At what pressure does the lattice parameter c of TiNbC2 (P4/mmm) reach 4.400 Å, to within 0.001 Å? We answer this with calculations using PBE in GPAW 26.7.0. Only the settings 0, 1.5, 3 and 4.5 GPa are open to calculation, and no values in between can be tried.

Starting at 0 GPa, we find 4.408 Å.

So far the value is too high. Physics gives a clear hint here: pressure usually shortens the lattice parameters. Following that hint, we move to 3 GPa and obtain 4.392 Å.

By a straight-line estimate from the two latest runs, we need about 1.5 GPa. The closest setting is 1.5 GPa, which gives 4.400 Å.

The search is finished, since this value is close enough to 4.400 Å. It took three runs.